The task: find one of 11 crystals of two elements whose band gap is 4.1 eV, within 0.1 eV. We calculate candidates one by one with r2SCAN+D3(BJ) in VASP. The crystal structures come from an earlier relaxation with r2SCAN. The mean atomic mass needs no new calculation. The table shows it for each candidate.

| candidate | mean atomic mass (u) |
|---|---|
| SnO2 (I4_1/amd) | 50 |
| Hg2O (Pn-3m) | 139 |
| SiGe7 (P3m1) | 67 |
| CaC2 (rutile) | 21 |
| K2Au3 (Immm) | 134 |
| CN (Pnnm) | 13 |
| SiGe3 (Imm2) | 61 |
| SnO2 (rutile) | 50 |
| Zn3Sb2 (Pn-3m) | 88 |
| InI (Cmcm) | 121 |
| CuCl (zinc blende) | 49 |

Among crystals of two elements, a higher mean atomic mass mostly goes with a smaller band gap, as earlier results show. This guides our next pick.

The first candidate is InI. Its band gap comes out as 1.5 eV. We need a higher value, so we move to a lower mean atomic mass. CaC2 has 21 u and gives 2.3 eV. The result lies below the target. The next candidate needs a lower mean atomic mass. We take CN (13 u) and get 4.1 eV. This crystal meets the target. No further calculation is needed.